Here the question is which crystal among 11 crystals that contain molybdenum reaches a Debye temperature of 503.19 K, within 10.00 K. We calculate the Debye temperature candidate by candidate with MACE-MPA-0 in MACE 0.3.16. For each candidate we already know the mean atomic mass, as listed below.

| candidate | structure | mean atomic mass (u) |
|---|---|---|
| NbIr2MoSi2 | Pmn2_1 | 104.9 |
| Ag3Ru3Mo2 | Amm2 | 102.3 |
| TaMoC2 | P-3m1 | 75.2 |
| CrMoN2 | R-3m | 44.0 |
| Ru2MoSi6 | I4/mmm | 51.8 |
| PdWMoSi3 | Amm2 | 78.4 |
| TaRuWMo | F-43m | 140.5 |
| CrMo3N4 | P-3m1 | 49.5 |
| HfMoO5 | Pmc2_1 | 50.6 |
| TaMoN2 | P-6m2 | 76.2 |
| WMoSbAsP2 | Cm | 89.7 |

Earlier results for crystals that contain molybdenum show that those with a higher mean atomic mass mostly have a lower Debye temperature, and we use this to guide the choice of candidates.

1. We start with NbIr2MoSi2, whose Debye temperature comes out as 396.81 K.
2. That falls short of the target, so we move to WMoSbAsP2, which has a lower mean atomic mass of 89.7 u. The calculation gives 369.30 K.
3. Against our expectation, the result for WMoSbAsP2 moved away from the target, a reminder that the mean atomic mass is only a rough guide. The search continues. Since we are below the target, the next candidate should have a lower mean atomic mass. We choose Ru2MoSi6, whose mean atomic mass is 51.8 u, and get 507.73 K.

This matches the target of 503.19 K, so the search stops after three runs.